We searched among 13 crystals of three elements for one with a longitudinal speed of sound of 9.0 km/s, within 0.2 km/s, calculating the longitudinal speed of sound with PBEsol in VASP for one candidate at a time. The following table gives, for each candidate, the volume per atom known from earlier calculations.

```
candidate  structure  volume per atom (Å³)
K2SnCl6        Fm-3m                  27.3
NbMoSi4       P4/mmm                  13.8
Ag3BrCl2      I4/mmm                  21.1
HfV2B6          R-3m                   8.4
RuWSi2       Heusler                  13.1
RbNa3F4        Pm-3m                  15.9
Ga4Sb3As       P-43m                  27.0
Al4As3N         Pmm2                  19.0
LiCrS2         P-3m1                  15.2
Ca2ZnN2       I4/mmm                  15.7
TiCo2Mo         Cmmm                  12.5
SrAlSn         P-6m2                  28.2
Mg4TiN4        P-43m                  12.3
```

Among crystals of three elements, earlier results indicate that a larger volume per atom is mostly accompanied by a lower longitudinal speed of sound. This relation was used to select the next candidate. The initial calculation, for RuWSi2, gives 5.7 km/s. The value falls short of the target, and we therefore selected Mg4TiN4, whose volume per atom of 12.3 Å³ is smaller. Its calculation gives 8.9 km/s. Its value matches the target of 9.0 km/s within the tolerance, so this is the crystal that was sought.